At which strain along [010] under uniaxial stress does HfNb2Pb3O9 (Cmmm) reach a volume per atom of 14.164 Å³, within 0.006 Å³? This is answered with SevenNet-0 calculations in SevenNet 0.13.0. Only the settings 0, +1, +2 and +3 % are available for calculation.

The first run, at +1 %, gives 14.086 Å³.

The last result was too low. The relevant physical fact is that stretching a crystal usually gives it more volume. Accordingly, +2 % was chosen next. This run gave 14.125 Å³.

A straight line through the last two runs reaches the target at about +3.0 %. The nearest available setting is +3 %, which gives 14.164 Å³.

This result matches the target of 14.164 Å³ within the tolerance. The search ends here, after three runs.

The table below summarizes the runs described above in their original sequence.

| strain (%) | volume per atom (Å³) |
|---|---|
| 1 | 14.086 |
| 2 | 14.125 |
| 3 | 14.164 |